**The strain along [100] under uniaxial stress at which RuO4 (C2/c) reaches a given transverse strain**

Using rev-vdW-DF2 in VASP, we look for the strain along [100] under uniaxial stress that gives RuO4 (C2/c) a transverse strain of 0.359 %, within 0.030 %. Only a discrete set of settings can be examined here, namely -1.5, -0.75, +0.75 and +1.5 %.

A first calculation at -0.75 % yields 0.181 %. The value so far is too low. Since a crystal that is stretched in one direction usually shrinks across it, the next setting lies on the side that corrects this, and it is -1.5 %. It gives 0.357 %. This is close enough to the target, and no further run is needed.